# Screening crystals of space group Fm-3m that contain oxygen for a target maximum zone-centre phonon frequency without LO shift

Using MACE with MACE-MPA-0, 9 crystals of space group Fm-3m that contain oxygen are screened one at a time for a maximum zone-centre phonon frequency without LO shift of 880.86 cm⁻¹, within 4.00 cm⁻¹. Listed below is the mean atomic mass of each candidate, known in advance.

```
candidate  mean atomic mass (u)
SrTi2SnO6                 39.81
YScAl2O6                  28.38
Ca2AgOsO6                 47.42
BaTi2SnO6                 44.78
La2ScAlO6                 44.58
Ba2TaGaO6                 62.13
Sr2CdOsO6                 57.39
CaTi2SnO6                 35.05
ZrCd2SiO6                 44.01
```

Earlier results for crystals of space group Fm-3m that contain oxygen show that those with a higher mean atomic mass mostly have a lower maximum zone-centre phonon frequency without LO shift. This guides the choice of candidates.

La2ScAlO6 was calculated first and gives 768.23 cm⁻¹. With the result too low, the search moves to YScAl2O6, whose mean atomic mass is 28.38 u, a lower value. It yields 881.17 cm⁻¹. That matches the target of 880.86 cm⁻¹, and the search ends after two runs.